**Searching among point defects in crystals that contain silicon for a chosen substitution energy**

The task is to find, among 10 point defects in crystals that contain silicon, a crystal with a substitution energy of 9.6 eV, within 0.3 eV. We calculate the substitution energy for one candidate after another, with r2SCAN+D3(BJ)-ATM in the unnamed code. The following table gives the change in volume per atom for each candidate, as obtained in earlier calculations.

```
candidate  crystal structure                      defect  change in volume (%)
ZrSiO4              I4_1/amd  Bi-doped, cell of 48 atoms                 3.718
Si4GeC3                 Amm2  Sn-doped, cell of 32 atoms                 0.953
Si2N2O                Cmc2_1   H-doped, cell of 60 atoms                 0.774
WSi2                  P6_222  Ge-doped, cell of 27 atoms                 0.694
SiO2                P4_2/mnm   B-doped, cell of 24 atoms                 1.421
CdSiAs2                I-42d  Au-doped, cell of 40 atoms                -0.632
Si3Ge2C                   Cm   B-doped, cell of 36 atoms                -2.657
TaW2Si6                 C2/m   V-doped, cell of 45 atoms                -0.859
SiGe5N8                   Pm  In-doped, cell of 28 atoms                 3.572
WSiC2                   P3m1  Al-doped, cell of 48 atoms                 0.636
```

Among point defects in crystals that contain silicon, a larger change in volume per atom has mostly gone together with a higher substitution energy in earlier results. This helps us decide which candidate to try next.

Our starting candidate is Au-doped CdSiAs2. Its substitution energy turns out to be 1.1 eV.

This is too low, so we turn to a crystal with a larger change in volume per atom: Bi-doped ZrSiO4, whose change in volume per atom is 3.718 %. It gives 9.6 eV.

The result lies within the tolerance, which makes this the crystal sought. No further candidates need to be checked.